**Finding the biaxial strain in the (001) plane at which Si3GeO8 (C2) reaches a wanted minimum direct gap**

At which biaxial strain in the (001) plane does the minimum direct gap of Si3GeO8 (C2) reach 6.76 eV, within 0.01 eV? We answer this with HSE06@PBE calculations in GPAW. Structural relaxation was done separately, with r2SCAN. Runs can be performed at -1, 0, +1 and +2 %, but not at any intermediate setting.

Our first run is at 0 % and gives 6.83 eV.

That is above the target. A second run, at +1 %, gives 6.80 eV and shows the direction.

The last two runs suggest, on a straight line, a setting of about +2.3 %. We use +2 % and get 6.76 eV.

The result falls within the tolerance, and no further runs are needed.